# Sr2HfTiO6 (I4/m): finding the biaxial strain in the (001) plane that gives a chosen band gap

This section determines the biaxial strain in the (001) plane at which Sr2HfTiO6 (I4/m) attains a band gap of 2.500 eV, with a tolerance of 0.020 eV. All runs use PBEsol in VASP 6.6.1. Runs are possible at -3, -1.5, 0, +1.5 and +3 % and at no other setting.

Starting at 0 %, we obtain 2.718 eV.

This is too high. One run does not show which way to go, so a second run follows at -1.5 %. It gives 2.833 eV.

A straight line through the last two runs reaches the target at about +2.8 %. The nearest available setting is +3 %, and it gives 2.490 eV.

The tolerance is satisfied. The search therefore ends.